We looked for a crystal with a c-axis Drude plasma energy of 4.938 eV, give or take 0.200 eV, among 10 crystals that contain carbon. Candidates were calculated one by one with PBE in GPAW. Here is the Fermi velocity for each candidate, taken from earlier calculations.

```
candidate	structure	mean Fermi velocity (×10⁵ m/s)
HfTaC2	P-3m1	5.97
ZrWC	P3m1	2.05
LaC2	I4/mmm	7.12
TaWC	P3m1	6.57
NbAlC2	R-3m	6.76
CrMoC	P3m1	4.16
TiWC	P3m1	2.19
NbSiC2	P3m1	2.95
HfTiC2	R-3m	5.82
ZrTaC2	R-3m	7.19
```

Among crystals that contain carbon, a higher Fermi velocity has mostly gone with a higher c-axis Drude plasma energy in earlier results, and the search uses that as a guide.

1. The search begins with ZrTaC2, at 6.294 eV.
2. Too high. We move to a lower Fermi velocity and try HfTiC2 (5.82 ×10⁵ m/s), which gives 3.652 eV.
3. A straight line through the last two results puts the target at a Fermi velocity of about 6.49 ×10⁵ m/s. Of the crystals left, TaWC comes nearest (6.57 ×10⁵ m/s) and gives 6.038 eV.
4. Going by a linear estimate through the last two results, the target needs a Fermi velocity of about 6.22 ×10⁵ m/s. Next is HfTaC2, closest at 5.97 ×10⁵ m/s, which gives 4.859 eV.

This crystal is the one we were after, and the search ends.